Our task is to find, among 13 films with (11-20) faces, a crystal with an electron affinity of 3.63 eV, within 0.06 eV. Each candidate gets its own AM05 calculation in SIESTA. Before these calculations, we relax the crystal structures with a different method, PBE. Earlier calculations already give the band gap of each candidate, so we list them here.

| candidate | crystal structure | film | band gap (eV) |
|---|---|---|---|
| GaInSb2(11-20) | R3m | 9.1 Å | 0.72 |
| TiSi3C4(11-20) | P3m1 | 6.3 Å | 1.03 |
| AlH3(11-20) | R-3c | 9.0 Å | 1.71 |
| Si2GeSn(11-20) | P3m1 | 6.1 Å, H-capped | 1.89 |
| In3As2P(11-20) | P3m1 | 4.3 Å | 1.77 |
| Ga3SbAs2(11-20) | P3m1 | 8.4 Å | 0.97 |
| MgCdSe2(11-20) | P3m1 | 4.3 Å | 2.85 |
| AlGa2InAs4(11-20) | R3m | 6.2 Å | 0.42 |
| Li3LaSeC(11-20) | P3m1 | 10.1 Å | 1.23 |
| Al2InSb3(11-20) | P3m1 | 6.7 Å | 0.19 |
| AlInAs2(11-20) | R3m | 4.2 Å | 1.86 |
| GaSe(11-20) | NiAs type | 7.7 Å | 0.78 |
| Ga2BiP(11-20) | R3m | 4.2 Å | 1.39 |

Among films with (11-20) faces, a larger band gap mostly goes with a smaller electron affinity, judging by earlier results. That guides our choice here. We begin with Si2GeSn(11-20) and get 3.03 eV. That is too low, so we pick a crystal with a smaller band gap: Ga2BiP(11-20), at 1.39 eV, which gives 3.36 eV. We take a linear estimate through the last two results: a band gap of about 0.98 eV. The best match left is Ga3SbAs2(11-20), at 0.97 eV, which gives 3.72 eV. If we draw a straight line through the last two points, the target sits near a band gap of 1.08 eV. The closest remaining candidate is TiSi3C4(11-20), at 1.03 eV, and it gives 3.65 eV. Here we find it: this is the crystal we are after.